### Which strain along [001] under uniaxial stress gives Li4PC2N3 (Amm2) the minimum direct gap we want?

At which strain along [001] under uniaxial stress does the minimum direct gap of Li4PC2N3 (Amm2) reach 2.96 eV, to within 0.01 eV? Calculations with HSE06@PBE in GPAW can answer that. Structural relaxation was done beforehand, with PBEsol. The search is confined to -1.2, 0, +1.2 and +2.4 %, as these are the only settings at which runs can be made.

A first calculation is made at +1.2 %. It returns 3.02 eV. With the value too high and no direction yet known, the next calculation goes to 0 %. It returns 2.97 eV. With that, the target of 2.96 eV is met within the tolerance after two runs.